How the pressure must be set to reach the wanted lattice parameter a in TaSO (Pmn2_1)

Which pressure gives TaSO (Pmn2_1) a lattice parameter a of 3.1361 Å, within 0.0010 Å? Runs with PET-OMat-S in UPET settle this. Only 0, 1.5, 3 and 6 GPa may be used as settings for the runs.

Starting at 6 GPa, the calculation gives 3.1156 Å.

At present the value is too low. It is known that pressure usually shortens the lattice parameters, so the search moves to 1.5 GPa. This gives 3.1327 Å.

A straight line through the two latest results meets the target near 0.6 GPa, so the next run is at 0 GPa: 3.1365 Å.

The result agrees with the target of 3.1361 Å within the tolerance, so no further runs are needed.